Choosing the strain along [0001] under uniaxial stress that gives Pt (hcp) a target density of states near the Fermi level

In this exercise we ask at which strain along [0001] under uniaxial stress the density of states near the Fermi level of Pt (hcp) reaches 1.762 states/eV per atom, within 0.010 states/eV per atom. We answer it with PBE calculations in CP2K. Keep in mind that results can be obtained for -1.5, -0.75, 0, +0.75 and +1.5 % only, so those are the settings we can check.

As a starting point we take 0 %, which gives 1.843 states/eV per atom. We are above the target and need a second point to find the direction. At −1.5 %, the result is 1.952 states/eV per atom.

We went the wrong way. Switching to +1.5 %, on the opposite side, gives 1.757 states/eV per atom. The result falls within the tolerance, so the search is finished after three runs. If we interpolate between the runs, the value 1.762 states/eV per atom itself lies at about +1.413 %.

For reference, here are all the runs from this exercise, in the order they were carried out.

```json
[
  {"strain (%)": 0, "DOS within 0.2 eV of the Fermi level (states/eV per atom)": 1.843},
  {"strain (%)": -1.5, "DOS within 0.2 eV of the Fermi level (states/eV per atom)": 1.952},
  {"strain (%)": 1.5, "DOS within 0.2 eV of the Fermi level (states/eV per atom)": 1.757}
]
```